The task is to pick from 9 crystals that contain bromine one whose band gap is 2.99 eV, to within 0.10 eV. I run LDA calculations in PySCF 2.15.1 for one candidate after another. All structures were first relaxed with r2SCAN+D3(BJ), and I used them as they were. Known in advance is the mean atomic mass of each candidate, as follows.

```
candidate,structure,mean atomic mass (u)
W4As4IBr3,Pm,116.8
Ag2IBr,P6_3mc,105.6
WAsBr,Pm,112.9
HgBr2,Cmc2_1,120.1
GeBr4,P-43m,78.4
SnBr4,P2_1/c,87.7
W4As4I3Br,Pm,124.6
HfBr4,P-43m,99.6
PBr3,P6_3,67.7
```

I choose using a trend from earlier results for crystals that contain bromine: where the mean atomic mass is higher, the band gap is mostly smaller.

The first candidate is WAsBr. Its band gap is 0.00 eV. To bring the value up I need a lower mean atomic mass, so I calculate PBr3 (67.7 u) and find 3.05 eV. That matches the target of 2.99 eV within the tolerance, so I stop here.